For BaPCl (Cc), the biaxial strain in the (001) plane is varied until the volume per atom equals 31.1 Å³ within 0.1 Å³. Each run uses r2SCAN in VASP. Only the settings -3, -2, -1 and 0 % are accessible to the calculations.

Run 1 is made at -3 %. Result: 30.1 Å³. So far the result is too low. It is known that stretching a crystal usually gives it more volume. The next setting is therefore -1 %, and it yields 30.8 Å³. By a linear estimate through the last two points, the target lies at about -0.1 %. The next run uses 0 % and yields 31.2 Å³. This is within the tolerance of the target, and the search stops after three runs.